The search concerns 12 films with (11-20) faces that contain bromine. The aim is to find one with a band gap of 3.897 eV ± 0.200 eV, calculating the candidates one at a time with PBE in GPAW 26.7.0.

The table lists the mean nearest-neighbour distance of each candidate, taken from earlier calculations.

| candidate | crystal structure | film | mean nearest-neighbour distance (Å) |
|---|---|---|---|
| NaAgBrCl(11-20) | R3m | 8.3 Å | 2.676 |
| K2BrCl(11-20) | R-3m | 4.6 Å | 3.037 |
| Na3BrCl2(11-20) | P-6m2 | 8.0 Å | 2.728 |
| CsGeBr3(11-20) | R3m | 16.0 Å | 2.799 |
| CsKBr2(11-20) | R-3m | 9.9 Å | 3.328 |
| Sr4BrN2F(11-20) | – | 8 Å, Br at the surface | 2.500 |
| Ti2PBr(11-20) | P-6m2 | 6.7 Å | 2.468 |
| CrCuAsBr(11-20) | R3m | 5.6 Å | 2.350 |
| Na2BrCl(11-20) | R-3m | 10.4 Å | 2.812 |
| GaCuAsBr(11-20) | R3m | 8.1 Å | 2.372 |
| CuAgBr2(11-20) | R3m | 6.3 Å | 2.465 |
| K3BrCl2(11-20) | P-6m2 | 8.9 Å | 3.065 |

Previous results for films with (11-20) faces that contain bromine relate the two properties. Those with a larger mean nearest-neighbour distance mostly have a larger band gap, and this directs the choice. The search starts with NaAgBrCl(11-20), which gives 2.426 eV. A value below the target calls for a larger mean nearest-neighbour distance. The choice is K2BrCl(11-20), whose mean nearest-neighbour distance is 3.037 Å, and its result is 4.217 eV. The result exceeds the target. The next candidate should have a smaller mean nearest-neighbour distance, and Na2BrCl(11-20), at 2.812 Å, is chosen. It yields 3.827 eV. This crystal fulfils the condition. The search ends after three runs.